### Screening antimony-doped crystals for a given substitution energy

This brief looks among 11 antimony-doped crystals for one with a substitution energy of -0.471 eV, with a tolerance of 0.090 eV. Runs use r2SCAN in VASP, one candidate at a time. Earlier calculations supply the following changes in volume per atom for the candidates.

| candidate | crystal structure | defect | change in volume (%) |
|---|---|---|---|
| CdS2 | Pa-3 | Sb-doped, cell of 24 atoms | 3.0 |
| MoSiAs | P4/nmm | Sb-doped, cell of 24 atoms | 3.2 |
| ZrRuP | P-62m | Sb-doped, cell of 27 atoms | 2.8 |
| NiPdSi | P-62m | Sb-doped, cell of 27 atoms | 3.3 |
| Zn6TeSe3S2 | P3m1 | Sb-doped, cell of 36 atoms | 1.2 |
| Si7Ge3Sn2 | P3m1 | Sb-doped, cell of 36 atoms | 0.0 |
| ZnHgS2 | R3m | Sb-doped, cell of 28 atoms | 3.2 |
| CaMg2Bi2 | P-3m1 | Sb-doped, cell of 30 atoms | -0.5 |
| Cd3TeS2 | Cmc2_1 | Sb-doped, cell of 36 atoms | 0.1 |
| LaRu2P2 | I4/mmm | Sb-doped, cell of 25 atoms | 2.3 |
| BaCu2As2 | I4/mmm | Sb-doped, cell of 25 atoms | 1.7 |

For antimony-doped crystals, earlier results show change in volume per atom and substitution energy mostly rising together: a larger change in volume per atom usually means a higher substitution energy. I pick candidates accordingly.

First, Sb-doped NiPdSi: 1.896 eV.

The result is above the target. Next is Sb-doped Cd3TeS2, whose change in volume per atom is smaller at 0.1 %. It gives 2.006 eV.

The run for Sb-doped Cd3TeS2 goes against the tendency. Other factors besides the change in volume per atom matter. To bring the result down, we pick a crystal with a smaller change in volume per atom, namely Sb-doped CaMg2Bi2 at -0.5 %. The calculation gives -0.431 eV.

This is the crystal I was looking for, so the search ends here.